Among 11 crystals of space group P-3m1, the one with an effective hole mass of 5.798 mₑ, within 0.070 mₑ, is sought. Candidates are calculated one after another with PBEsol, using GPAW.

The table below lists the band gap of each candidate as obtained in earlier calculations.

| candidate | band gap (eV) |
|---|---|
| ScIn2BiO6 | 1.1 |
| CaBe2As2 | 0.6 |
| CaBe2P2 | 0.6 |
| HfTi2O6 | 1.5 |
| Rb4TiPtH12 | 0.8 |
| Hf2N2O | 1.8 |
| LaIn2BiO6 | 1.5 |
| K9Te3H2F | 3.0 |
| MgPb2TeSe2 | 0.3 |
| RbAgCl2 | 2.4 |
| LaLuO3 | 4.0 |

Earlier results for crystals of space group P-3m1 show that a larger band gap mostly goes with a larger effective hole mass. This tendency guided the choice of candidates.

Starting with Hf2N2O, the calculated value is 0.302 mₑ. To raise the result, a candidate with a larger band gap is selected: LaLuO3 (4.0 eV), giving 5.781 mₑ. As the result lies within the tolerance, the search ended with this crystal.